### Mean nearest-neighbour distance across crystals of space group I-4m2 that contain tin: a search for a target value

The target is a mean nearest-neighbour distance of 2.53 Å, with a tolerance of 0.05 Å. We compute candidates from 16 crystals of space group I-4m2 that contain tin one after the other, using PBEsol in VASP.

We start from the mean atomic mass, which is known for all candidates:

| candidate | mean atomic mass (u) |
|---|---|
| HfGeSn2O8 | 51.4 |
| ScSnSe2I | 89.7 |
| SnPb4Se5 | 134.2 |
| TiSi2SnO8 | 29.2 |
| SnSbO4 | 50.7 |
| ZrSi2SnO8 | 32.8 |
| SnSb2Te4 | 124.7 |
| SrCaHgSn | 111.7 |
| Ge4Sn | 81.8 |
| Si3Sn2C | 55.6 |
| GeSn3C2 | 75.5 |
| HfSi2SnO8 | 40.1 |
| LaPdRuSn2 | 116.8 |
| TiSiSn2O8 | 36.8 |
| Si4Sn | 46.2 |
| Si3GeSn2 | 65.7 |

Among crystals of space group I-4m2 that contain tin, a higher mean atomic mass mostly goes with a larger mean nearest-neighbour distance, according to earlier results. We use this to pick the next candidate. We begin with SnSbO4 and find 2.10 Å. Since the result is too low, we go to a higher mean atomic mass: Ge4Sn, at 81.8 u, gives 2.52 Å. The result lies within the tolerance. We take this crystal as the answer and end the search.